## Dependence of the volume per atom of ScTaPb2O6 (P4/mmm) on pressure

At which pressure does the volume per atom of ScTaPb2O6 (P4/mmm) equal 13.63 Å³, within 0.03 Å³? SevenNet-0 calculations in SevenNet 0.13.0 are used to answer this. Runs are available at 0, 2, 4 and 8 GPa and at no intermediate or further settings.

A first run at 0 GPa results in 13.81 Å³. So far the result is too high. From physics, pressure lowers the volume per atom. Accordingly, 2 GPa was run next, and it gave 13.63 Å³. This is within the tolerance, so the search ends after two runs.